At what strain along [0001] under uniaxial stress does the band gap of GaAlN2 (R-3m) reach 2.892 eV, to within 0.010 eV? We answer this with calculations using r2SCAN in GPAW. The atomic positions and cell shapes come from an earlier relaxation with PBEsol. The choice is restricted to -0.8, 0, +0.8 and +1.6 %, since these are the only settings at which a run can be made.

Our first calculation is made at 0 %. It gives 2.988 eV. This is too high, and a single run does not tell us which way to go. A second run at +0.8 % gives 2.886 eV. That is close enough to the target of 2.892 eV, so we stop.